We seek, among 9 crystals that contain oxygen, one whose density is 7.6 g/cm³ within 0.1 g/cm³, calculating the density of one candidate at a time with PBEsol in SIESTA. Known in advance, the mean atomic mass of every candidate:

| candidate | structure | mean atomic mass (u) |
|---|---|---|
| Ba4CaO5 | I4/mmm | 67 |
| TiGeO3 | P4mm | 34 |
| SrSnO3 | Imma | 51 |
| Sr2HfPbO6 | Amm2 | 66 |
| Ag2SnPbO4 | P-6m2 | 76 |
| Sr5Sb3O12 | P-1 | 50 |
| Li8H6BrClO6 | Pm | 12 |
| AlGaCO | P6_3mc | 31 |
| La4B2NO4 | Cm | 60 |

Among crystals that contain oxygen, a higher mean atomic mass has mostly gone with a higher density in earlier results. The choice of candidate follows this trend.

First candidate: La4B2NO4, with a density of 6.9 g/cm³. Since the last result is too low, the next candidate has a higher mean atomic mass: Ba4CaO5, at 67 u, giving 5.7 g/cm³. With Ba4CaO5, the result moved away from the target. The rule of thumb fails here, so mean atomic mass is not the only factor. The search continues. Since the last result is too low, the next candidate has a higher mean atomic mass: Ag2SnPbO4, at 76 u, giving 7.6 g/cm³. This meets the target of 7.6 g/cm³, so the search ends with this crystal.